The pressure at which RuMo3 (P2_1/m) attains a given density

For RuMo3 (P2_1/m), the aim is a density of 10.955 g/cm³, within 0.020 g/cm³, by adjusting the pressure. Each run is calculated with PBEsol in VASP 6.6.1. Calculations are available only at 0, 3, 6 and 12 GPa.

The search starts at 0 GPa, which gives 10.742 g/cm³. The value so far is too low. Since pressure raises the density, the next setting is 6 GPa, which gives 10.968 g/cm³. This lies within the tolerance, and the search ends after two runs.